Matching a set maximum zone-centre phonon frequency without LO shift within crystals of three elements

One candidate at a time, calculations with PBE+D3 in SIESTA 5.4.2 determine the maximum zone-centre phonon frequency without LO shift until one of 9 crystals of three elements gives 225.4 cm⁻¹ within 20.0 cm⁻¹. For each candidate, the bulk modulus is already known from earlier calculations:

\begin{tabular}{lrr}
\hline
candidate & structure & bulk modulus (GPa) \\
\hline
GaInSe2 & R3m & 30 \\
Zn2TeSe & P3m1 & 50 \\
MgGeN2 & R3m & 118 \\
Na6CdI8 & Fm-3m & 16 \\
GaInS2 & R3m & 31 \\
In5AsP4 & I-4 & 61 \\
LiAuO & I4/mmm & 80 \\
Al3As2P & Imm2 & 75 \\
B2PN & Cm & 186 \\
\hline
\end{tabular}

Among crystals of three elements, a higher bulk modulus mostly goes with a higher maximum zone-centre phonon frequency without LO shift, according to earlier results. The search uses this to choose candidates.

The first candidate is B2PN. Its maximum zone-centre phonon frequency without LO shift is 1071.2 cm⁻¹. The value is too high, so GaInS2, with a lower bulk modulus of 31 GPa, comes next and gives 325.9 cm⁻¹. That is too high, so the next candidate has a lower bulk modulus: Na6CdI8, with a bulk modulus of 16 GPa. It gives 216.1 cm⁻¹. This crystal meets the target of 225.4 cm⁻¹, so no further candidate follows.